Matching a wanted substitution energy within point defects in crystals that contain germanium

The task is to find, among 13 point defects in crystals that contain germanium, a crystal with a substitution energy of 1.096 eV to within 0.060 eV. Each candidate is calculated in turn with PBEsol in CP2K. The change in volume per atom of each candidate is known from earlier calculations and is listed in the following table.

```
candidate   crystal structure                                                                defect  change in volume (%)
Si2Ge3Sn                 P3m1                                            Bi-doped, cell of 24 atoms                   3.4
BaGeB2O6                  R-3                                             S-doped, cell of 40 atoms                   3.0
TiPdGe                  P-62m                                            Sn-doped, cell of 27 atoms                   2.3
Pt3SiGe                  Cmcm                                            Sb-doped, cell of 30 atoms                   1.7
SiGe2Sn                   R3m                                            Al-doped, cell of 28 atoms                  -1.8
Ge3Sn                     R3m  Si-doped, +0.5% biaxial strain in the (0001) plane, cell of 28 atoms                  -0.3
Ge                       Ia-3                                            Al-doped, cell of 32 atoms                  -0.3
Si5GeC4                    Cm                                             B-doped, cell of 30 atoms                  -2.4
Hf2Ge                  I4/mcm                                            As-doped, cell of 24 atoms                  -0.3
Si4GeC3                 P-4m2                                             P-doped, cell of 32 atoms                   3.6
Si7Ge                   P-42m  As-doped, −2.25% biaxial strain in the (001) plane, cell of 32 atoms                   0.1
Si2GeSn                  Pmm2                                            In-doped, cell of 24 atoms                   1.9
SrLi2HfGe2              P-62m                                            Bi-doped, cell of 36 atoms                   1.3
```

Among point defects in crystals that contain germanium, a larger change in volume per atom has mostly gone with a higher substitution energy in earlier results, which helped direct the search.

The first candidate is In-doped Si2GeSn, whose substitution energy comes out as 0.506 eV. The value falls short of the target, so the next candidate has a larger change in volume per atom. This is S-doped BaGeB2O6, with 3.0 %, and it gives 3.727 eV. A straight line through the last two results puts the target at a change in volume per atom of about 2.1 %. Of the remaining candidates, Sn-doped TiPdGe comes closest (2.3 %), and it gives 1.093 eV. This is the crystal that was sought, and the search ends here.